For HfSnO4 (Cmmm), the biaxial strain in the (001) plane that brings the volume per atom to 11.94 Å³ within 0.02 Å³ was sought through calculations with LDA in SIESTA. Results can be obtained at -2.25, -1.5, -0.75 and 0 %, and at no other settings.

At 0 %, the first calculation yielded 12.18 Å³. Because stretching a crystal usually gives it more volume, a value that is too high indicates on which side the next setting should lie. Accordingly, −0.75 % was tried, with a result of 12.06 Å³. A straight line through the last two runs reaches the target at about −1.50 %. The nearest available setting, −1.5 %, gave 11.94 Å³. The value agrees with the target of 11.94 Å³ within the tolerance, and the search was therefore stopped after three runs.